Among 15 crystals of space group P-1, I look for one with a formation energy of -2.8877 eV/atom, within 0.1000 eV/atom, calculating one candidate at a time with PBE in VASP 6.6.1.

We already have the volume per atom for every candidate from earlier calculations. They are:

```
candidate     volume per atom (Å³)
Bi3PO7                       13.95
Ca3CdC4O12                   12.79
Cr3SnAs7                     21.85
Al2SiO5                       9.48
NbAl9W2                      15.46
Hf3FeNi6                     13.52
ErAlIn3Fe                    21.47
CaAs2H4O8                    11.59
MnIn5Rh2                     19.67
ScInN2                       12.31
CoCuAs4                      17.72
Mo6PbSe4S4                   20.59
Y4Ti2MnCuO12                 11.68
Bi3AsO7                      14.76
Bi3SbO7                      15.46
```

I let earlier results for crystals of space group P-1 guide the choice. In those, the formation energy is mostly higher where the volume per atom is larger.

First comes Bi3AsO7. Its formation energy is -1.2296 eV/atom. Since the result lies above the target, I pick CaAs2H4O8, whose volume per atom is smaller at 11.59 Å³. It gives -1.4473 eV/atom. That is too high, so I take a crystal with a smaller volume per atom next: Al2SiO5, whose volume per atom is 9.48 Å³. It gives -2.9314 eV/atom. It falls within the tolerance, so this crystal is the one, found after three runs.